## Which of the crystals that contain molybdenum had the wanted formation energy

To find which of 12 crystals that contain molybdenum reached a formation energy of -0.24 eV/atom, within 0.05 eV/atom, candidates were calculated singly with MACE-MPA-0 in MACE. Earlier calculations had already given the mean nearest-neighbour distance of each candidate, as listed below.

```
candidate  structure  mean nearest-neighbour distance (Å)
MoSn3S8         R-3m                                2.521
NbNiWMo        F-43m                                2.702
MoC          WC type                                2.193
TiMo3N4         R-3m                                2.154
HfMoSi4       P4/mmm                                2.600
VMoN2          P-6m2                                2.124
TiMoSnC         Pmm2                                2.170
AgMo       CsCl type                                2.811
NiMoP          P-62m                                2.433
Ti3Al8Mo        Amm2                                2.697
WMo3C4          Imm2                                2.189
Ti2Mo2CN       I-4m2                                2.055
```

Previous calculations on crystals that contain molybdenum had shown a tendency for the formation energy to be higher when the mean nearest-neighbour distance was larger. That tendency guided which candidate came next. Ti3Al8Mo was calculated first. Its formation energy came to -0.37 eV/atom. Since the value was below the target, AgMo was tried next, with a larger mean nearest-neighbour distance of 2.811 Å. The result was 0.96 eV/atom. Fitting a straight line to the two latest results gave a mean nearest-neighbour distance of about 2.708 Å. The nearest remaining candidate, NbNiWMo with 2.702 Å, yielded 0.09 eV/atom. Here the trail went cold. The wanted crystal, going by the results and the rule that had shaped the search, needed a mean nearest-neighbour distance between 2.697 Å and 2.702 Å. Every candidate still waiting to be tried fell outside those bounds. Of all the crystals computed, Ti3Al8Mo's value of -0.37 eV/atom had been the closest.